**A screen of crystals that contain tin by density**

Among 11 crystals that contain tin, we seek one whose density is 6.8 g/cm³ within 0.1 g/cm³, calculating candidates one by one with SevenNet-0 in SevenNet.

The search can draw on the mean atomic mass, which is known for every candidate:

| candidate | structure | mean atomic mass (u) |
|---|---|---|
| MgSnO2 | Pm | 44 |
| ZnSn5O6 | P-3m1 | 63 |
| SiGeSn2O8 | Immm | 39 |
| TiSnPb2S6 | Pmm2 | 77 |
| SrCaTiSnO6 | I-4 | 39 |
| SrZrIn3Sn3 | P4mm | 110 |
| Ag2AuSn | P3m1 | 133 |
| HfSn3O8 | P2 | 55 |
| Ti4Co3Ni5Sn4 | P-43m | 71 |
| Si3Sn | Pmn2_1 | 51 |
| Ca2Hg3Sn | R-3m | 133 |

Earlier results for crystals that contain tin show that those with a higher mean atomic mass mostly have a higher density, and this guides the choice of candidates.

1. First, Si3Sn is calculated, giving a density of 3.5 g/cm³.
2. With the result below the target, the search moves to a higher mean atomic mass and takes Ag2AuSn (133 u), which gives 10.9 g/cm³.
3. From a linear estimate, the target should correspond to a mean atomic mass of about 88 u. Next is TiSnPb2S6, whose mean atomic mass of 77 u is nearest to that, giving 4.9 g/cm³.
4. The next candidate, SrZrIn3Sn3, has a higher mean atomic mass of 110 u, chosen because the last result was too low. Its result is 6.9 g/cm³.

This crystal is the one sought, which ends the search after four runs.